Adjustment of share of Ge replaced by Ti to reach the required electronic permittivity of GeO2 (rutile)

The task was to find the share of Ge replaced by Ti at which the electronic permittivity of GeO2 (rutile) reached 7.9, within 0.1. This was determined with PBE calculations in VASP. No runs could be made outside the settings 25, 50, 75 and 100 %.

A first calculation at 75 % returned 7.0. Too low. A further run at 50 % was made to establish the direction and returned 6.3. The last step went the wrong way, so the next run was at 100 %, on the other side. It gave 7.9. That value lay within the tolerance, and the search was closed.